# Dependence of the volume per atom of TaNbO4 (Cmmm) on pressure

A target volume per atom of 11.696 Å³, with a tolerance of 0.020 Å³, is set for TaNbO4 (Cmmm). The required pressure is located by calculations with PBE in CP2K 2026.2. No settings other than 0, 3, 6 and 9 GPa can be used for runs.

At 9 GPa, a value of 11.566 Å³ is obtained in the first run.

The value obtained so far is too low. Since pressure lowers the volume per atom, 6 GPa was run next, and 11.699 Å³ was obtained.

With this, 11.696 Å³ is reached within the tolerance, and no further setting is tried.

An interpolation between the runs gives about 6.07 GPa for exactly 11.696 Å³.